**Screening crystals of three elements for a target value of band gap**

Which of 11 crystals of three elements has a band gap of 0.792 eV, within 0.100 eV? Calculations with M06 in VASP 6.6.1 answer this, one candidate at a time. Before these calculations were made, the structures had been relaxed with a different method, r2SCAN.

For guidance we have the mean atomic mass of each candidate, which is known in advance and given in the following table.

```
candidate	structure	mean atomic mass (u)
Al3Ga2P5	I-4m2	38
AgPN2	I-42d	42
ScAuGe	half-Heusler	105
NaPN2	I-42d	20
Ba2AuAs	Heusler	137
Be4Te3Se	P-4m2	62
Ca2AuAs	Heusler	88
MgZn2Te3	P3m1	90
Sr2AuAs	Heusler	112
Al3Ga2As5	I-4m2	60
MgHg2Te3	P3m1	135
```

Earlier results for crystals of three elements show that those with a higher mean atomic mass mostly have a smaller band gap. This guides the choice among the candidates. We begin with Al3Ga2P5, for which the calculation gives 3.011 eV. As the last result is too high, we move to Ca2AuAs, whose mean atomic mass is higher at 88 u, and obtain 0.772 eV. That agrees with 0.792 eV within the tolerance, so this crystal is the one we were looking for.